Task: find the pressure that brings the lattice parameter a of WS2 (R3m) to 3.1503 Å (tolerance 0.0007 Å). Method: PBE+D3(BJ), program: GPAW. Admissible settings: 0, 0.5, 1 and 1.5 GPa. No intermediate values can be computed.

First run: 0 GPa, result 3.1563 Å. The value so far is too high. Since pressure usually shortens the lattice parameters, the next run uses 1 GPa. It gives 3.1488 Å. The results at 0 GPa and 1 GPa bracket the target. A run at 0.5 GPa, which lies between them, gives 3.1525 Å. Between 0.5 GPa and 1 GPa there is no further setting, and the target 3.1503 Å falls between their results. Neither is within the tolerance. The best available setting is 1 GPa, which gives 3.1488 Å. Interpolating linearly gives an estimate of about 0.80 GPa.

The following table gives all runs in chronological order.

```
pressure (GPa)   a (Å)
0               3.1563
1               3.1488
0.5             3.1525
```